The question addressed here is which of 10 crystals that contain aluminium has a formation energy of -0.6648 eV/atom, within 0.1000 eV/atom. The formation energy is calculated with optB88-vdW in SIESTA 5.4.2, one candidate at a time.

The following table lists the mean nearest-neighbour distance of the candidates, taken from earlier calculations.

\begin{tabular}{lr}
\hline
candidate & mean nearest-neighbour distance (Å) \\
\hline
Al4As3P (Amm2) & 2.452 \\
AlGaIn4As6 (P3m1) & 2.593 \\
YScAl2O6 (P-3m1) & 1.943 \\
LaYAl2O6 (P-3m1) & 1.968 \\
Al3Ag (P-6m2) & 2.839 \\
AlIn5Sb6 (P3m1) & 2.835 \\
Al2GeSe (I-42d) & 2.499 \\
AlNiIrRu (R3m) & 2.479 \\
LuAlGa2O6 (R3) & 1.968 \\
Al3Ag (Cu3Au type) & 2.906 \\
\hline
\end{tabular}

Among crystals that contain aluminium, a larger mean nearest-neighbour distance has mostly gone with a higher formation energy in earlier results, and the search makes use of this.

The first candidate is LaYAl2O6, whose formation energy comes out as -3.4690 eV/atom.

As the value falls short of the target, the next candidate is chosen with a larger mean nearest-neighbour distance. This is AlIn5Sb6 (2.835 Å), which yields -0.1246 eV/atom.

A straight line through the last two results puts the target at a mean nearest-neighbour distance of about 2.695 Å. Of the remaining candidates, AlGaIn4As6 comes nearest (2.593 Å), and it gives -0.2912 eV/atom.

With the value too high, Al2GeSe is chosen next for its smaller mean nearest-neighbour distance of 2.499 Å. Its result is -0.4879 eV/atom.

A straight line through the last two results puts the target at a mean nearest-neighbour distance of about 2.414 Å. Al4As3P comes nearest among those left, at 2.452 Å. It gives -0.6488 eV/atom.

This identifies the crystal sought, after five runs.